For AlGa2SbAs2 (Imm2), we searched for the strain along [100] under uniaxial stress that brings the mean nearest-neighbour distance to 2.4949 Å, allowing a deviation of 0.0008 Å, using PBEsol as implemented in VASP. Runs are available at -2.25, -1.5, -0.75 and 0 % and at no other settings.

Beginning at 0 %, we find 2.5003 Å. The value so far is too high. Since stretching a crystal usually moves its atoms apart, the next run moved to -1.5 %, which gave 2.4899 Å. Following a straight line through the two most recent runs, we expect the target around -0.78 %. At -0.75 %, the nearest available setting, we obtain 2.4950 Å. This is close enough to 2.4949 Å to satisfy the tolerance, and the search stops at this point.